The strain along [111] under uniaxial stress giving BAs (zinc blende) a Young's modulus of 289.3 GPa (within 1.0 GPa) is sought. Each run uses PBEsol in Quantum ESPRESSO 7.5. Runs are available only at 0, +1.5, +3 and +4.5 %.

Run 1, at 0 %: 295.8 GPa.

Result of the first run is above the target. That run already sat at the limit of the range, so the search can only move one way. +1.5 % gives 288.9 GPa. +1.5 % gives 288.9 GPa, which meets the target of 289.3 GPa. Two runs in total.